Selection among crystals that contain cobalt of a crystal with a prescribed density

Among 10 crystals that contain cobalt, a crystal is sought whose density is 9.67 g/cm³, to within 0.20 g/cm³. For this purpose the density is calculated candidate by candidate with PBE using Quantum ESPRESSO. For all candidates the mean atomic mass is known in advance. The values are given in the following table.

| candidate | structure | mean atomic mass (u) |
|---|---|---|
| FeCoB2 | I-4m2 | 34.1 |
| CoNi4Si10 | R-3m | 38.3 |
| Co2SO | P-6m2 | 41.5 |
| CoNi2Pd | Cmmm | 70.7 |
| Co3Ni5B4 | Amm2 | 42.8 |
| CaCoSO | Cmcm | 36.8 |
| Fe2Co2NiPd | P4/mmm | 65.8 |
| CoCu | Cmmm | 61.2 |
| TiAl4Co | R-3m | 35.8 |
| CoCu6Pt | P-6m2 | 79.4 |

For crystals that contain cobalt, a higher mean atomic mass has mostly been found to go with a higher density in earlier results, and the choice of the next candidate is guided accordingly. As the first candidate, CaCoSO is taken. Its density comes out as 3.94 g/cm³. The value is too low. The next candidate is therefore CoCu6Pt, whose mean atomic mass is higher, at 79.4 u, and for which 10.66 g/cm³ is obtained. A straight line through the last two results places the target at a mean atomic mass of about 73.1 u. Of the candidates left, CoNi2Pd comes nearest, with 70.7 u, and it gives 9.64 g/cm³. The target of 9.67 g/cm³ is met within the tolerance, and the search among the crystals ends here.